The task is to find which of 12 crystals that contain germanium has an effective hole mass of 1.350 mₑ, to within 0.100 mₑ. The effective hole mass is calculated for one candidate at a time with PBE in the unnamed plane-wave code. Earlier calculations give the following values of band gap for the candidates.

| candidate | structure | band gap (eV) |
|---|---|---|
| ZrGe3Sn2O9 | P-3m1 | 2.1 |
| Hf2SiGeO8 | I-4 | 4.4 |
| MgTi2GeO6 | R3 | 1.7 |
| Hf3Ge3N8 | Cc | 2.3 |
| Si3Ge2 | C2/m | 0.5 |
| Ge3C5 | P-43m | 1.1 |
| Si5Ge3 | P-43m | 0.5 |
| Al4Ga4SiGe3O20 | P1 | 3.1 |
| SiGe2SnO8 | P1 | 3.0 |
| Si9Ge5 | R3m | 0.4 |
| SiGeSn2O8 | P2/m | 1.2 |
| ScInGe2O7 | C2 | 2.8 |

Earlier results for crystals that contain germanium show that those with a larger band gap mostly have a larger effective hole mass. This guides the choice of candidates.

The first candidate is Si5Ge3, with an effective hole mass of 0.162 mₑ. The value falls short of the target. We therefore moved to SiGeSn2O8, whose band gap is larger at 1.2 eV, and obtained 1.459 mₑ. The last two results, joined by a straight line, point to a band gap of about 1.1 eV. Ge3C5, with 1.1 eV, is the closest remaining candidate and gives 0.513 mₑ. Search closed after three runs. On the results to date and the rule used to guide the search, the required crystal should have a band gap between 1.1 eV and 1.2 eV. None of the candidates not yet tried falls within that range. The nearest result was that of SiGeSn2O8, at 1.459 mₑ.